Which pressure brings the volume per atom of AlH3 (R-3c) to 7.3 Å³? We accept anything within 0.1 Å³. To find out, we run PBEsol in VASP. The catch is that runs exist for 0, 1.5, 3, 4.5 and 6 GPa and for nothing in between.

The first run is at 0 GPa. It gives 8.0 Å³. Right now we are too high. From physics, pressure lowers the volume per atom. So the next run should use 3 GPa. That run gives 7.5 Å³.

A linear estimate from the last two points puts the target near 4.2 GPa. We run at 4.5 GPa, the closest available setting. That gives 7.3 Å³. This meets the target 7.3 Å³ within the tolerance. No more runs are needed.